The question is at which biaxial strain in the (001) plane the band gap of RbMnCuS2 (I-4m2) comes to 0.368 eV, within 0.010 eV. It is settled by PBE calculations run in GPAW 26.7.0. Runs are possible only at -4.5, -3, -1.5 and 0 %.

At 0 % the result is 0.458 eV. Result too high at the extreme setting used first. Only one side is left to try, starting with -1.5 %: 0.401 eV. Drawing a straight line through the last two results puts the target near -2.4 %. Next run at -3 %, the nearest available, gives 0.347 eV. The target of 0.368 eV is bracketed by -3 % and -1.5 %, adjacent settings whose results both fall outside the tolerance. The nearer one is -3 % (0.347 eV). By straight-line interpolation the target would be reached at about -2.4 %.

Runs described so far, listed in the order made:

| strain (%) | band gap (eV) |
|---|---|
| 0 | 0.458 |
| -1.5 | 0.401 |
| -3 | 0.347 |